Target: a band gap of 1.08 eV for GaInP2 (Cm), within 0.01 eV. The setting varied is pressure, and the band gap is calculated with PBE+D3 using SIESTA 5.4.2. Runs are available only at 0, 0.5, 1, 1.5 and 2 GPa.

Starting at 0 GPa yields 0.99 eV. The first run used the setting at one end of the range, and its value came out too low. Only settings on one side remain, so 1 GPa is next. It gives 1.08 eV. The result meets the target (1.08 eV) within tolerance. Search complete.